**A target effective electron mass among crystals that contain strontium**

Out of 10 crystals that contain strontium, one with an effective electron mass of 0.41 mₑ is sought, within 0.02 mₑ. Each candidate is calculated in turn with LDA in VASP 6.6.1. The structures were relaxed with a different method, PBE, before these calculations. Known values of the band gap, from earlier calculations, are listed for each candidate below.

```
candidate      structure  band gap (eV)
CsSrCl3               P1            4.6
BaSrTiSnO6          Pmmm            2.4
SrCaSn2O6         P4/mmm            1.1
K2SrSnCl6         P4/mmm            1.6
BaSrZr2O6           Pmma            3.1
Sr2TaInO6         P4/mmm            0.7
BaSr2Hf4PbO12     I4/mmm            3.3
Sr4ZrHfTi2O12     I4/mmm            2.2
Sr2ZrSnO6           C2/m            3.7
SrPbO3              Cmcm            0.7
```

Previous results for crystals that contain strontium suggest a link: a larger band gap mostly comes with a larger effective electron mass. The choice of candidates follows this. The first calculation, for Sr2ZrSnO6, gives 0.50 mₑ. The value lies above the target, so the next candidate needs a smaller band gap. BaSrZr2O6, with 3.1 eV, gives 0.49 mₑ. That is too high, so the next candidate has a smaller band gap: BaSrTiSnO6, with 2.4 eV. It gives 0.40 mₑ. This crystal meets the target, which ends the search after three runs.